Share of Zr replaced by Ti as a means to set the band gap of ZrO2 (P4_2/nmc)

This section finds the share of Zr replaced by Ti at which ZrO2 (P4_2/nmc) has a band gap of 4.07 eV, within 0.08 eV. The runs use PBE in VASP. The calculations cover only the settings 0, 25, 50, 75 and 100 %.

The first run, at 50 %, gives 3.14 eV. This is below the target. A second run, at 100 %, is needed to find the direction. It gives 2.50 eV. The value moved away from the target. So the next run is at 0 %, on the other side. It gives 4.02 eV. This lies close enough to the target of 4.07 eV. The search stops after three runs.